**Search among crystals that contain gallium for a given effective electron mass**

The 9 candidates are crystals that contain gallium, and the aim is an effective electron mass of 0.231 mₑ within 0.010 mₑ. Calculations use PBEsol+D3(BJ) in GPAW, one candidate per run. Prior to these calculations, all structures had been relaxed with PBEsol.

Known minimum direct gap of the candidates, from previous calculations:

```
candidate  structure  minimum direct gap (eV)
GaCuO2      P6_3/mmc                     1.67
AlGaInAs3       Imm2                     0.47
Ga2InAsP2       Imm2                     0.72
GaIn4P5         Imm2                     0.71
Al2GaInO6         Cm                     2.80
AlGa3O6           Cm                     2.71
GaAlN2            Cm                     2.98
Ga8SbAs6P       Pmm2                     0.37
AlGaIn2O6      P-6m2                     2.14
```

Earlier results for crystals that contain gallium show that those with a larger minimum direct gap mostly have a larger effective electron mass. This was used to guide the choice.

The first candidate is AlGa3O6, with an effective electron mass of 0.271 mₑ.

Since the last value exceeds the target, a candidate with a smaller minimum direct gap is chosen. AlGaIn2O6 (2.14 eV) gives 0.231 mₑ.

The crystal sought has been found.